## Tuning the density of BP (zinc blende) by pressure

Runs with PBEsol in VASP search for the pressure that brings the density of BP (zinc blende) to 3.16 g/cm³, within 0.02 g/cm³. At 0, 3, 6 and 12 GPa a run is possible, and at no other setting.

Starting at 0 GPa yields 3.00 g/cm³.

The value so far is too low. Since pressure raises the density, the next setting is 6 GPa. It gives 3.10 g/cm³.

The last two results, joined by a straight line, point to about 9.6 GPa. At 12 GPa, the closest setting, the value is 3.20 g/cm³.

No setting hits the target. 6 GPa and 12 GPa are neighbours, and 3.16 g/cm³ lies between their results, but neither result is within the tolerance. Closest is 12 GPa, with 3.20 g/cm³. A straight line between the two reaches 3.16 g/cm³ at about 9.6 GPa.